## Matching a target c-axis phonon-limited resistivity at 300 K within crystals that contain strontium

The task is to find, among 13 crystals that contain strontium, one with a c-axis phonon-limited resistivity at 300 K of 837.23 μΩ cm ± 20.00 μΩ cm. The candidates are calculated one after another with r2SCAN in the unnamed plane-wave code.

Earlier calculations give the following values of Drude plasma energy for the candidates.

<table>
<tr><th>candidate</th><th>Drude plasma energy (eV)</th></tr>
<tr><td>SrZn5 (P6/mmm)</td><td>6.0</td></tr>
<tr><td>SrPd2Ge2 (I4/mmm)</td><td>5.4</td></tr>
<tr><td>SrGa2Pt3 (P6/mmm)</td><td>5.8</td></tr>
<tr><td>SrCuAgGe2 (I-4m2)</td><td>5.6</td></tr>
<tr><td>SrPtAs (P6_3/mmc)</td><td>4.8</td></tr>
<tr><td>SrNiGe3 (I4mm)</td><td>4.8</td></tr>
<tr><td>SrCuO2 (P4/mmm)</td><td>4.1</td></tr>
<tr><td>SrCuPdGe2 (I-4m2)</td><td>5.5</td></tr>
<tr><td>SrMg2AlIn (I4mm)</td><td>4.8</td></tr>
<tr><td>SrGa3Pt (I4mm)</td><td>5.6</td></tr>
<tr><td>SrZnCuGe2 (I-4m2)</td><td>4.7</td></tr>
<tr><td>SrNi2Ge2 (I4/mmm)</td><td>5.2</td></tr>
<tr><td>SrAgO2 (P4/mmm)</td><td>4.5</td></tr>
</table>

For crystals that contain strontium, earlier results suggest that a higher Drude plasma energy usually comes with a lower c-axis phonon-limited resistivity at 300 K, so the choice follows that trend. First, SrCuPdGe2 is calculated, with a c-axis phonon-limited resistivity at 300 K of 17.42 μΩ cm. A candidate with a lower Drude plasma energy should bring the value up. The next one is SrCuO2, whose Drude plasma energy is 4.1 eV, and it gives 838.94 μΩ cm. This crystal is the one sought, and the search ends.